# On the choice of biaxial strain in the (100) plane for a given Fermi velocity of ZrTiN2 (P4/mmm)

At what biaxial strain in the (100) plane does ZrTiN2 (P4/mmm) attain a Fermi velocity of 7.166 ×10⁵ m/s, to within 0.020 ×10⁵ m/s? Calculations with PBEsol in Quantum ESPRESSO 7.5 are used to answer this. Calculations are available only at the following settings: 0, +0.75, +1.5 and +2.25 %.

A first calculation is made at 0 % and returns 7.503 ×10⁵ m/s. The first run used the extreme setting, and the value it gave is too high. Only settings on one side of the range remain, so +0.75 % is tried next. It gives 7.393 ×10⁵ m/s. A linear estimate from the last two runs places the target near +2.30 %. The closest setting available is +2.25 %, which yields 7.173 ×10⁵ m/s. With this result inside the tolerance, the search is complete after three runs.